We want the biaxial strain in the (001) plane at which Zn6Al3GaO12 (Cm) has a density of 5.131 g/cm³, give or take 0.009 g/cm³. The runs below use r2SCAN in VASP. You can't pick an arbitrary value here. Runs are possible only at -1, 0, +1 and +2 %.

Starting at 0 %, the run gives 5.202 g/cm³. At this point the result is too high. The physics helps here: stretching a crystal usually lowers its density. So +1 % is the sensible next step, and it returns 5.157 g/cm³.

A linear estimate from the last two runs says about +1.6 %. So the next run is at +2 %, the nearest available, giving 5.111 g/cm³. No setting hits the target. The neighbouring settings +1 % and +2 % give results on either side of 5.131 g/cm³, but neither is within the tolerance. The closer one is +2 %, with 5.111 g/cm³. A straight line between the two results reaches 5.131 g/cm³ at about +1.6 %.